Picking a crystal from the crystals of two elements by its density

Target: a density of 3.903 g/cm³, within 0.500 g/cm³, among 9 crystals of two elements. Calculations are r2SCAN in GPAW 26.7.0, one candidate per run.

Known beforehand for all candidates: the mean atomic mass, as follows.

```
candidate     structure  mean atomic mass (u)
GeSe          rock salt                  75.8
Cu3Ir              Cmmm                  95.7
NbW3               Cmmm                 161.1
CaAl2       cubic Laves                  31.3
Hf2Ni      antifluorite                 138.6
ScPd          CsCl type                  75.7
GeSn          rock salt                  95.7
NbMo               Cmm2                  94.4
ReB                Cmcm                  98.5
```

From what I have seen before for crystals of two elements, the mean atomic mass and the density tend to rise together. I pick candidates on that basis. First run: NbW3, with a density of 16.330 g/cm³. That is too high, so next is a crystal with a lower mean atomic mass: CaAl2, at 31.3 u. It gives 2.446 g/cm³. That falls short, so I went to a higher mean atomic mass with ScPd (75.7 u): 7.011 g/cm³. Stopping the search. By the guiding rule and what I have computed, the mean atomic mass of the crystal I am after should sit between 31.3 u and 75.7 u. None of the remaining candidates lies there. Closest so far: CaAl2, at 2.446 g/cm³.